Search over biaxial strain in the (0001) plane for a wanted birefringence of SiC (P6_3mc)

Calculations with PBE in VASP determine the biaxial strain in the (0001) plane that brings the birefringence of SiC (P6_3mc) to 0.030 within 0.002. Only the settings 0, +0.5, +1 and +1.5 % are available for runs.

Starting at +1.5 %, the result is 0.017.
With the value from the extreme setting too low, the search moves inward to +0.5 %, which gives 0.036.
By a straight line through the last two runs, the target lies at about +0.82 %. Run at +1 %, the nearest available: 0.026.
Between +0.5 % and +1 % the result passes 0.030, but neither setting is close enough. Best available: +1 %, 0.026. Estimated crossing by linear interpolation: about +0.80 %.